The goal is a lattice parameter b of 3.9029 Å for Al2AsP (Cm), within 0.0020 Å. We change the share of Al replaced by Cd and calculate the lattice parameter b with r2SCAN, using VASP. Only the settings 0, 5.56, 8.33 and 16.67 % can be used for the runs.

The first run is at 5.56 %. It gives 3.9290 Å. This is too high. One run does not show which way to go. So we make a second run at 16.67 %. It gives 3.9025 Å. That meets the target of 3.9029 Å. No more runs are needed. An interpolation between the runs puts exactly 3.9029 Å at about 16.50 %.